A search among crystals of space group P-43m for a chosen minimum direct gap

In this section I look among 13 crystals of space group P-43m for one whose minimum direct gap is 4.4 eV, to within 0.1 eV. Each candidate was calculated in turn with PBE, using VASP. Earlier calculations provide the formation energy of every candidate, and I collect them here.

| candidate | formation energy (eV/atom) |
|---|---|
| SiSn3C4 | 0.565 |
| Na3CuBr4 | -1.258 |
| CuAg3I4 | -0.337 |
| Zn4TeSe3 | -0.629 |
| NaLi7O4 | -1.722 |
| Na3CuI4 | -1.035 |
| K4SnS4 | -0.948 |
| SnC7 | 1.314 |
| Na3CuCl4 | -1.417 |
| Hf3GeO8 | -3.070 |
| Ga4SbP3 | -0.294 |
| Y3ZnTlP4 | -0.817 |
| AlB3P4 | -0.219 |

Earlier results for crystals of space group P-43m show that those with a higher formation energy mostly have a smaller minimum direct gap. I use this to guide the choice of the next candidate.

A first calculation, for Na3CuI4, gives 2.1 eV. This is too low, so I turned to a crystal with a lower formation energy: NaLi7O4, whose formation energy is -1.722 eV/atom. It gives 4.4 eV. The search is over: this is the crystal that meets the target of 4.4 eV.